We look for a crystal among 12 crystals that contain cadmium whose formation energy is -0.48 eV/atom, within 0.05 eV/atom. The formation energy is calculated with PBEsol, using VASP, for one candidate after the other.

Earlier calculations give the mean nearest-neighbour distance for every candidate, as shown in the following table.

| candidate | structure | mean nearest-neighbour distance (Å) |
|---|---|---|
| MgCd4Te5 | R3m | 2.804 |
| YCd3Si2 | P6/mmm | 2.878 |
| MgZnCd2Hg2O6 | Cm | 2.066 |
| CaCd2 | P6/mmm | 3.014 |
| Zn3Cd3TeSe3S2 | Cm | 2.463 |
| Cd2As2O7 | C2/m | 1.800 |
| Zn5CdSe2S4 | P3m1 | 2.350 |
| Cd5PbTeS5 | Cm | 2.563 |
| Mg2CdCu3Sb4 | P-42m | 2.671 |
| Cd4Te3Se | Pmm2 | 2.728 |
| In2CdTe4 | I-4 | 2.809 |
| MgZnCd4S6 | P3m1 | 2.454 |

Among crystals that contain cadmium, earlier results suggest that the formation energy is mostly higher when the mean nearest-neighbour distance is larger. The search makes use of this trend.

First, we calculate Cd2As2O7. The result is -1.28 eV/atom.

Too low. The next choice is MgZnCd4S6, with a larger mean nearest-neighbour distance of 2.454 Å, and it yields -0.77 eV/atom.

The linear estimate from the last two results is a mean nearest-neighbour distance of about 2.826 Å. The closest remaining candidate is In2CdTe4, with 2.809 Å, and it yields -0.32 eV/atom.

From a linear estimate, a mean nearest-neighbour distance of about 2.683 Å should hit the target. Of the remaining crystals, Mg2CdCu3Sb4 is closest at 2.671 Å, and its result is 0.06 eV/atom.

Against the rule of thumb, Mg2CdCu3Sb4 took us further from the target. The mean nearest-neighbour distance is clearly not the only factor, so the search continues. Since the result is above the target, we look for a smaller mean nearest-neighbour distance. Zn3Cd3TeSe3S2, at 2.463 Å, gives -0.57 eV/atom.

Drawing a straight line through the previous two points, the target should be near a mean nearest-neighbour distance of 2.493 Å. The nearest remaining candidate is Cd5PbTeS5, at 2.563 Å, which gives -0.50 eV/atom.

The search ends here, as this crystal matches what we were looking for.